At which biaxial strain in the (100) plane does the effective hole mass of Ta2O5 (Cmmm) reach 2.07 mₑ, within 0.01 mₑ? Calculations with r2SCAN in GPAW answer this. The settings available for runs are -0.5, 0, +0.5 and +1 %, and no others.

First run: at 0 %, the value is 2.11 mₑ. This lies above the target. A second run at −0.5 % should show which way to go. It yields 2.07 mₑ. This is close enough to the target of 2.07 mₑ. The search is complete.